**Finding the biaxial strain in its plane that gives ZrPbBr6 (single layer) a chosen minimum direct gap**

Here the task is to find the biaxial strain in its plane that brings the minimum direct gap of ZrPbBr6 (single layer) to 2.79 eV, with a tolerance of 0.01 eV. The runs are done with PBEsol in Quantum ESPRESSO. For this question I work with the settings -3, -1.5, 0, +1.5 and +3 % only, because those are the ones at which a run can be done.

I begin at 0 %, which gives 2.72 eV.

That is too low, and a single run does not tell me which way to go, so I try -1.5 % next. This gives 2.68 eV.

Drawing a straight line through the last two results, I expect the target near +2.6 %. I take the closest available setting, +3 %, and get 2.78 eV.

The result lies within the tolerance of the target, so I am done after three runs.